The aim here is to find the biaxial strain in the (0001) plane at which Al2O3 (R-3c) attains a band gap of 7.44 eV, to within 0.04 eV. The band gap is computed with LAK in VASP. The crystal structures entering these calculations had been relaxed with PBE in a prior step. It should be kept in mind that the calculations were restricted to -1.6, -0.8, 0, +0.8 and +1.6 %.

At 0 %, the initial run returns 7.10 eV.

Being below the target, this result calls for a second run to fix the direction. At +1.6 %, the value is 6.59 eV.

A linear estimate from the last two results places the target near -1.07 %. We therefore run at -0.8 %, the closest available setting, and obtain 7.29 eV.

The last two runs, joined by a straight line, point to roughly -1.31 %. At -1.6 %, the closest setting available, the value is 7.44 eV.

The value falls within the tolerance, and the search stops here, having used four runs.